Tuning the volume per atom of AlRu (CsCl type) by biaxial strain in the (001) plane

Target: a volume per atom of 13.39 Å³ for AlRu (CsCl type), within 0.02 Å³. Parameter: biaxial strain in the (001) plane. Method: PBEsol in the unnamed plane-wave code. Runs are limited to 0, +0.8, +1.6 and +2.4 %.

Run 1 at 0 % gives 13.18 Å³.

The current result is too low. Since stretching a crystal usually gives it more volume, the next run uses +1.6 %, on the side this indicates. It gives 13.40 Å³. The deviation from the target is within the tolerance, which ends the search.